Choice of a crystal with a prescribed formation energy from crystals of space group C2

Which of 15 crystals of space group C2 comes to a formation energy of −2.369 eV/atom, within 0.100 eV/atom? Calculations with r2SCAN in the unnamed plane-wave code, made one candidate at a time, answer this.

I list below the mean nearest-neighbour distance of the candidates, as known from earlier calculations.

| candidate | mean nearest-neighbour distance (Å) |
|---|---|
| Sc2BiSbS4 | 2.59 |
| Ti3TaSi6Ge2 | 2.55 |
| Al4GaIn5Sb8As2 | 2.67 |
| Si4Ge3CO16 | 1.58 |
| MgZnSi2Sb2As2 | 2.48 |
| Al3Ga2InSb4P2 | 2.55 |
| Li4ZrCO6 | 1.69 |
| LiNb2AgN3F3 | 1.95 |
| HfNiSi2Ge2 | 2.57 |
| Al2Ag2TeSe3 | 2.49 |
| Zn2Sn2As3P | 2.45 |
| Ga3In2As3N2 | 2.16 |
| Ta2Mo8Si3Ge3 | 2.53 |
| LuYSi2O7 | 1.74 |
| Si6GeSnO16 | 1.63 |

Among crystals of space group C2, a larger mean nearest-neighbour distance has mostly gone with a higher formation energy in earlier results. This guided the choice of candidates.

1. A first calculation for Zn2Sn2As3P gave −0.265 eV/atom.
2. As the result was above the target, the next candidate needed a smaller mean nearest-neighbour distance. Li4ZrCO6, with 1.69 Å, gave −2.347 eV/atom.

With this result inside the tolerance, this crystal is the one sought, found after two runs.